### Films that contain phosphorus: screening by electron affinity

Goal: which of 8 films that contain phosphorus has an electron affinity of 4.390 eV, within 0.050 eV? Electron affinity calculated one candidate at a time, with revPBE+D3(BJ) in CP2K. Geometry came from an earlier relaxation with PBE, not with the method used here. Earlier calculations give the band gap of each candidate. They are listed below.

```
candidate	crystal structure	film	band gap (eV)
In5AsP4(100)	I-4m2	6.4 Å	0.686
Al2GaIn2P5(11-20)	R3m	4.0 Å	2.162
Al2AsP(11-20)	R3m	7.9 Å	1.353
Sr3Ca6BiSb2P3(110)	–	9 Å, Sb at the surface	0.388
SrCa2BiP(110)	–	9 Å, Bi at the surface	0.266
InBP2(11-20)	R3m	7.4 Å	0.641
AlGaInP3(010)	Cm	8.0 Å	1.527
Sr3Ca6BiAs2P3(110)	–	9 Å, As at the surface	0.234
```

For films that contain phosphorus, a larger band gap mostly goes with a larger electron affinity. That is from earlier results. We use it to pick the next candidate.

First calculation, InBP2(11-20): 4.275 eV. Too low a result points to a larger band gap, and In5AsP4(100), at 0.686 eV, is calculated next, yielding 4.357 eV. So this crystal meets the target of 4.390 eV. Search finished after two runs.